ZrTi6N7 (C2/m): setting the density through the choice of biaxial strain in the (001) plane

I searched for the biaxial strain in the (001) plane that gives ZrTi6N7 (C2/m) a density of 5.738 g/cm³, accepting a deviation of 0.010 g/cm³. All runs used PET-OMAD-S with UPET 0.3.1. Calculations can only be run at the following settings: -1.6, -0.8, 0, +0.8 and +1.6 %.

At 0 %, the calculation gives 5.849 g/cm³. At this point the result is too high. It is known that stretching a crystal usually lowers its density, so the search moves to +1.6 %. This gives 5.735 g/cm³. This meets the target within the tolerance. The search is complete after two runs.